Goal: find which of 12 films with (11-20) faces has a band gap of 4.70 eV, within 0.20 eV. The band gap is calculated for one candidate at a time with r2SCAN+D3(BJ)-ATM in the unnamed plane-wave code.

The candidates, with mean nearest-neighbour distance as known from earlier calculations:

| candidate | crystal structure | film | mean nearest-neighbour distance (Å) |
|---|---|---|---|
| VGe2(11-20) | P6_222 | 6.3 Å | 2.519 |
| HfAl(11-20) | WC type | 10.7 Å | 2.846 |
| Al3InBAs5(11-20) | R3m | 7.9 Å | 2.336 |
| RbSbF6(11-20) | R-3 | 7.7 Å | 2.005 |
| Sc6TeO12(11-20) | R-3 | 9.2 Å | 1.962 |
| Ga2SbAs(11-20) | P3m1 | 8.4 Å | 2.474 |
| Ti2CN(11-20) | R-3m | 7.5 Å | 2.048 |
| LiTaO3(11-20) | R3c | 5.2 Å | 1.859 |
| SrTa2O6(11-20) | P-31m | 7.9 Å | 1.975 |
| In4CdSb4S(11-20) | R3m | 9.1 Å | 2.713 |
| MgZnO2(11-20) | R-3m | 7.5 Å | 2.034 |
| KBrO3(11-20) | R3m | 8.9 Å | 1.887 |

Guide for the choice: in earlier results for films with (11-20) faces, mean nearest-neighbour distance and band gap mostly move in opposite directions, a larger mean nearest-neighbour distance with a smaller band gap. Starting with Ga2SbAs(11-20): 1.33 eV. To raise the result, the next crystal has a smaller mean nearest-neighbour distance: SrTa2O6(11-20), at 1.975 Å. Its calculation gives 4.73 eV. With 4.73 eV for SrTa2O6(11-20), the search ends after two runs.